# Going through crystals that contain carbon for one with the wanted mean nearest-neighbour distance

Looking for a mean nearest-neighbour distance of 2.148 Å within 0.020 Å among 14 crystals that contain carbon, calculating one candidate at a time with LDA in VASP. The mean atomic mass of each candidate is already known:

```
candidate  structure  mean atomic mass (u)
B2CS           I-42d                    16
HfTi2C3         Immm                    52
HfTiCN          P3m1                    63
TaSi5C6         P3m1                    33
In2Ni6C        Fm-3m                    66
Nb6C5           C2/m                    56
Zr2HfC3       I4/mmm                    66
SrSiCO          P3m1                    36
TiTaCN        P4/mmm                    64
CrC        rock salt                    32
VAuC2O6          R-3                    37
Ge8Sn3C           Pm                    79
SiSnC2          P3m1                    43
Ti3Nb3C4        P3m1                    47
```

Among crystals that contain carbon, a higher mean atomic mass mostly goes with a larger mean nearest-neighbour distance in earlier results. We use that to guide the choice. Starting with Ti3Nb3C4: 2.109 Å. Too low, so we chose HfTi2C3, with a higher mean atomic mass of 52 u. It gives 2.160 Å. This is the crystal we were looking for, found after two runs.